## Matching a target minimum direct gap within crystals that contain gallium

Which of 15 crystals that contain gallium reaches a minimum direct gap of 4.4 eV? A deviation of up to 0.1 eV is accepted. The candidates are calculated one after the other, using HSE06 in VASP. The crystal structures had been relaxed with r2SCAN before these calculations. The table lists the known mean atomic mass of each candidate.

| candidate | mean atomic mass (u) |
|---|---|
| Ga3In2As5 (Imm2) | 81.3 |
| Al2GaSb3 (I-4m2) | 81.5 |
| GaAuS2 (I-42d) | 82.7 |
| Al7GaP8 (Pm) | 31.6 |
| Ga4Cu2AsPSe4 (C222) | 69.0 |
| Al5GaAs6 (P-4m2) | 54.5 |
| ScAlGa2O6 (P-6m2) | 30.7 |
| GaInAg2O4 (P-3m1) | 58.0 |
| Ga4SbAs3 (Amm2) | 78.2 |
| Ga3AlAs4 (P3m1) | 67.0 |
| Y2AlGaN4 (P3m1) | 41.3 |
| Al3Ga2Sb5 (R3m) | 82.9 |
| Ga3B2P4N (R3m) | 36.9 |
| GaGe2SbTe5 (Cm) | 108.3 |
| ScZnGaO4 (R3m) | 34.9 |

Among crystals that contain gallium, a higher mean atomic mass mostly goes with a smaller minimum direct gap. Earlier results show this. The search uses it as a guide.

1. The search starts with ScZnGaO4. The calculated minimum direct gap is 4.2 eV.
2. The last result is too low. A crystal with a lower mean atomic mass is next. This is ScAlGa2O6, with a mean atomic mass of 30.7 u. It gives 4.4 eV.

This is the crystal looked for. The search concludes.